We search for the share of Se replaced by Te that brings the volume per atom of Pt2Se3S (P3m1) to 18.97 Å³. The tolerance is 0.20 Å³. All runs use PBE+D3(BJ) in VASP. Calculations can be done for 0, 33.3, 66.7 and 100 % and for no other setting.

A run at 66.7 % comes first. It gives 20.94 Å³. This lies above the target. A second run at 33.3 % should show which way to go. It yields 20.06 Å³. The last step went the right way but not far enough. The next run goes further, to 0 %. It gives 19.09 Å³. This is within the tolerance of the target, 18.97 Å³. The search ends here, after three runs.